The question considered here is which of 12 crystals with the rock-salt structure has a band gap of 3.9 eV, within 0.2 eV. The band gap is calculated for one candidate at a time with G0W0@LDA in ABINIT. The crystal structures had previously been relaxed with r2SCAN, and these calculations were made on the relaxed structures. Known in advance for all candidates is the mean atomic mass, as listed here:

| candidate | mean atomic mass (u) |
|---|---|
| LiI | 66.9 |
| TlCl | 119.9 |
| SrTe | 107.6 |
| RbI | 106.2 |
| RbCl | 60.5 |
| KI | 83.0 |
| NaCl | 29.2 |
| MgO | 20.2 |
| RbBr | 82.7 |
| KF | 29.0 |
| SrSe | 83.3 |
| BaTe | 132.5 |

For crystals with the rock-salt structure, previous results indicate that the band gap is mostly smaller where the mean atomic mass is higher. The choice of the next candidate is based on this trend.

The first candidate is RbCl, for which the band gap comes out as 7.7 eV. A higher mean atomic mass is called for, as the last value was too high. For TlCl, with a mean atomic mass of 119.9 u, the calculation gives 4.0 eV. This value agrees with the target of 3.9 eV within the tolerance, so this crystal is the one sought.